The strain along [001] under uniaxial stress at which TeSe3 (P4/mmm) reaches a target volume per atom

Calculations with LDA in CP2K locate the strain along [001] under uniaxial stress at which the volume per atom of TeSe3 (P4/mmm) comes to 24.09 Å³, accepting a deviation of 0.02 Å³. We compute this quantity only at -0.8, 0, +0.8 and +1.6 %.

The search begins at 0 %, which yields 23.95 Å³.

So far the value is too low. The known trend that stretching a crystal usually gives it more volume points toward +0.8 %, and the run there produces 24.08 Å³. This run satisfies the tolerance and completes the search.